**Finding the biaxial strain in the (111) plane at which LiF (rock salt) reaches the wanted volume per atom**

Using PBEsol in Quantum ESPRESSO 7.5, we search for the biaxial strain in the (111) plane at which the volume per atom of LiF (rock salt) equals 8.283 Å³ within 0.030 Å³. At present, runs can be done only at -2, -1, 0, +1 and +2 %.

We start at -2 % and obtain 7.781 Å³. It is known that stretching a crystal usually gives it more volume. With the value too low, the next setting is 0 %, and it gives 8.037 Å³. By a straight line through the last two points, the target lies near +1.9 %. At +2 %, the closest available, the result is 8.294 Å³. This is close enough to the target, and the search ends after three runs.